We are looking for a crystal among 11 crystals of two elements whose band gap is 3.8 eV, give or take 0.3 eV. Each candidate is calculated separately with HSE06 in Quantum ESPRESSO 7.5. The geometries come from an earlier relaxation with LDA.

Before starting, here is the mean atomic mass of every candidate, taken as known.

<table>
<tr><th>candidate</th><th>structure</th><th>mean atomic mass (u)</th></tr>
<tr><td>Na2S</td><td>antifluorite</td><td>26.01</td></tr>
<tr><td>AlN</td><td>wurtzite</td><td>20.49</td></tr>
<tr><td>NaF</td><td>zinc blende</td><td>20.99</td></tr>
<tr><td>Li2S</td><td>antifluorite</td><td>15.31</td></tr>
<tr><td>CsAu</td><td>CsCl type</td><td>164.94</td></tr>
<tr><td>SiO2</td><td>Fd-3m</td><td>20.03</td></tr>
<tr><td>TiO2</td><td>Fd-3m</td><td>26.62</td></tr>
<tr><td>Ag2S</td><td>antifluorite</td><td>82.60</td></tr>
<tr><td>K2S</td><td>antifluorite</td><td>36.75</td></tr>
<tr><td>NaF</td><td>rock salt</td><td>20.99</td></tr>
<tr><td>NaF</td><td>P6_3/mmc</td><td>20.99</td></tr>
</table>

We can use a trend from earlier results here. For crystals of two elements, those with a higher mean atomic mass mostly have a smaller band gap.

The search begins with NaF (P6_3/mmc). Its band gap is 7.9 eV.

To bring the result down, we choose K2S, whose mean atomic mass of 36.75 u is higher. Its result is 3.5 eV.

This is the crystal we were looking for, so the search stops here.